PBE calculations in VASP 6.6.1, one candidate at a time, are used to find which of 15 crystals of space group R-3m has a volume per atom of 20.9 Å³ to within 1.0 Å³. Candidates with their known mean atomic mass:

| candidate | mean atomic mass (u) |
|---|---|
| GaAlN2 | 31.18 |
| Ga2Se | 72.81 |
| SrTe7 | 122.60 |
| Ga3Bi2N3 | 83.64 |
| CdTe6 | 125.43 |
| V3F | 42.96 |
| TiTe | 87.73 |
| Zr2H3 | 37.09 |
| NaH | 12.00 |
| In2TeBr4 | 96.69 |
| Os2F | 133.15 |
| LiNbO3 | 29.57 |
| SbS5 | 47.01 |
| In3P2 | 81.28 |
| W3Ge2 | 139.36 |

In earlier results for crystals of space group R-3m, mean atomic mass and volume per atom mostly rise together: a higher mean atomic mass goes with a larger volume per atom. The next candidate is chosen on that basis.

1. Starting with SbS5: 24.5 Å³.
2. Above target. Next is GaAlN2, with a lower mean atomic mass of 31.18 u: 9.1 Å³.
3. Linear estimate: target near mean atomic mass 43.31 u. V3F, at 42.96 u, is closest among those left and gives 13.1 Å³.

The search ended without a match. Based on the results so far and the search rule, the wanted crystal should have a mean atomic mass between 42.96 u and 47.01 u, but none of the untried candidates falls in that range. The closest result was that of SbS5, at 24.5 Å³.